## A survey of crystals that contain niobium in search of a wanted density of states near the Fermi level

Which of 12 crystals that contain niobium has a density of states near the Fermi level of 0.271 states/eV per atom, within 0.010 states/eV per atom? We answer this by calculating candidates one by one with r2SCAN in the unnamed code. The table below lists the volume per atom of each candidate, taken from earlier calculations.

```
candidate,volume per atom (Å³)
ZrNb2C (P6_3/mmc),16.4
TaNbCN (R3m),11.0
Hf2Nb3N5 (R-3m),11.1
Ta2Nb3C5 (C2/m),11.2
TiNbGe4 (F222),16.0
Sr2ZrNbO6 (P4/mmm),13.7
Hf2NbN (Cmmm),16.4
Nb2GaC (P6_3/mmc),14.4
NbRh3 (Cu3Au type),14.4
NbGe (P2_13),16.9
NbW2CN2 (C2),10.5
TaNbRuW (F-43m),16.1
```

Since earlier results for crystals that contain niobium show that a larger volume per atom mostly goes with a higher density of states near the Fermi level, this trend serves as a guide in the search. The first candidate is NbRh3, and its density of states near the Fermi level comes out as 0.526 states/eV per atom. The result is too high. Following the rule of thumb, we pick TaNbCN, which has a smaller volume per atom of 11.0 Å³, and obtain 0.266 states/eV per atom. That settles the search: this crystal is the one that was looked for.